Search over biaxial strain in the (0001) plane for Ga3InSe3S (P3m1), target in-plane stress 1.6 GPa within 0.2 GPa, using PET-MAD-S 1.6+D3(BJ) in UPET 0.3.1. Only -1.6, -0.8, +0.8 and +1.6 % are available as settings.

Run 1, at -1.6 %, gives -2.0 GPa. The value is too low. Since more stretching needs more tensile stress, the next setting is +0.8 %, which gives 0.8 GPa. A straight line through the last two results points to about +1.49 %. +1.6 % is the nearest setting and gives 1.7 GPa. This lies within tolerance. No further runs are needed.